This memo covers a search through 11 crystals of space group P3m1 for an effective electron mass of 1.00 mₑ, with a tolerance of 0.01 mₑ. I run WC calculations in Quantum ESPRESSO 7.5 on one candidate at a time. Before these calculations, all structures had been relaxed with PBEsol.

I collected the band gap of the candidates from earlier calculations in the following table.

```
candidate  band gap (eV)
YGa4InN6             0.7
B3P2N                0.7
GaIn2P3              0.5
MgCdTe2              1.3
MgZn5Te6             1.2
YInO3                2.0
LaScO3               3.5
Ge2PbC3              0.7
GaBN2                3.3
Al5GaN6              3.4
MgCd2Te3             1.0
```

Earlier results for crystals of space group P3m1 show that those with a larger band gap mostly have a larger effective electron mass. I used this to guide the choice. The first calculation, for B3P2N, gives an effective electron mass of 0.41 mₑ. Below the target, so next comes GaBN2, whose band gap is larger at 3.3 eV. It gives 0.38 mₑ. This is against the rule of thumb: GaBN2 lies further from the target than before. Other factors besides band gap play a part, so I keep searching. Since the result is below the target, I picked a crystal with a larger band gap: LaScO3, at 3.5 eV. It gives 1.00 mₑ. This is the crystal I was looking for, so the search ends here.